Among 10 crystals of two elements, one with an elastic constant C44 of 137.7 GPa to within 6.0 GPa was sought. Candidates were calculated one at a time with PBE in Quantum ESPRESSO. Each candidate's mean nearest-neighbour distance has been obtained in earlier calculations. The values are summarised in the following table.

```
candidate     structure  mean nearest-neighbour distance (Å)
RuSi              P2_13                                2.392
TaRu3        Cu3Au type                                2.754
InP         zinc blende                                2.581
Ga2Au      antifluorite                                2.684
SrBr2          fluorite                                3.225
FeCo          CsCl type                                2.464
AgPt3        Cu3Au type                                2.826
TaN             WC type                                2.236
YHg           CsCl type                                3.227
ZnTe          rock salt                                2.881
```

Since, for crystals of two elements, a larger mean nearest-neighbour distance has mostly been found together with a lower elastic constant C44, this trend served as a guide for the choice.

Calculation starts with ZnTe, which gives 16.4 GPa.

Below target. Next is RuSi, chosen for its smaller mean nearest-neighbour distance (2.392 Å), with the result 136.2 GPa.

Hence this crystal is the one being looked for, and no further candidates need to be examined.